What we set out to find was the share of Bi replaced by Sb that brought the density of InBi2 (P6/mmm) to 7.84 g/cm³ within 0.10 g/cm³, using r2SCAN+rVV10 calculations in VASP. Only the settings 0, 25, 50, 75 and 100 % are admissible for the calculations.

The first run, at 25 %, gave 9.03 g/cm³. The value so far was too high. One point could not tell us the direction, so a second run at 50 % was needed, and it gave 8.46 g/cm³. From the last two runs, a linear estimate gave about 77 %. We could not run exactly there, so we took 75 % and got 7.85 g/cm³. That landed within the tolerance, which ended the search.